Search over biaxial strain in the (0001) plane for a specified Fermi velocity of CoNiCu2 (P3m1)

This entry records a search for the biaxial strain in the (0001) plane at which CoNiCu2 (P3m1) has a Fermi velocity of 3.22 ×10⁵ m/s, to within 0.01 ×10⁵ m/s. All runs use PBE in SIESTA 5.4.2. No settings other than -3, -2, -1 and 0 % could be computed in this series.

A first calculation was made at 0 %. It gave 3.13 ×10⁵ m/s. Since the first run already sat at the end of the range and fell short of the target, the only settings left to test are on the opposite side. Setting -2 % was taken next and gave 3.24 ×10⁵ m/s.

The target is enclosed by the runs at -2 % and 0 %. A run at -1 %, which lies between them, gave 3.18 ×10⁵ m/s. No available setting gives a result within the tolerance. The two settings on either side of the target of 3.22 ×10⁵ m/s are -2 % and -1 %, and the closer of them is -2 %, which gave 3.24 ×10⁵ m/s. Linear interpolation between their results indicates a setting of about -1.7 %.